# KTaO3 (cubic perovskite): adjusting biaxial strain in the (001) plane to reach a set volume per atom

Runs with PET-OMat-S in UPET search for the biaxial strain in the (001) plane that brings the volume per atom of KTaO3 (cubic perovskite) to 12.8 Å³, within 0.1 Å³. The available settings are -2.4, -1.2, 0, +1.2 and +2.4 %, and nothing in between can be run.

The first run, at 0 %, gives 13.1 Å³. The value so far is too high. Since stretching a crystal usually gives it more volume, the next setting is -2.4 %. It gives 12.6 Å³. The last two results, joined by a straight line, point to about -1.4 %. At -1.2 %, the closest setting, the value is 12.8 Å³. That is within the tolerance of the target, so the search ends.